The question was which of 10 crystals that contain oxygen comes to a shear modulus of 111 GPa, within 3 GPa. I calculated the shear modulus one candidate at a time with rigid-ion Morse in LAMMPS 22 Jul 2025. Each candidate's volume per atom was already available from earlier calculations, and the table below lists them.

| candidate | structure | volume per atom (Å³) |
|---|---|---|
| BaCaZr2O6 | Cmcm | 13.976 |
| ScAl3O6 | R-3 | 9.241 |
| GeO2 | Pa-3 | 8.927 |
| Zr2TiSi3O12 | P2 | 15.637 |
| Ba2CaSn3O9 | P4/mmm | 13.672 |
| Ba2SrTi3O9 | Cmmm | 12.575 |
| Sr3ZrTi2O9 | P-3m1 | 12.795 |
| SrCaO2 | Pnma | 15.927 |
| ScAlO3 | R3c | 10.040 |
| TiSiO4 | R-3m | 19.997 |

Since earlier results for crystals that contain oxygen show that a larger volume per atom mostly comes with a lower shear modulus, I let this guide the choice. For SrCaO2, the first one I calculated, the result was 33 GPa. This was too low, which called for a smaller volume per atom. I chose GeO2 at 8.927 Å³, and the result was 122 GPa. On a straight line through the previous two points the target falls at a volume per atom of about 9.792 Å³. Taking the nearest candidate left, ScAlO3 (10.040 Å³), gave 106 GPa. The last two results, joined by a straight line, point to a volume per atom of about 9.692 Å³. Among the remaining crystals ScAl3O6 is closest, with 9.241 Å³, and it gave 111 GPa. That makes this crystal the one being looked for, and the search stops here.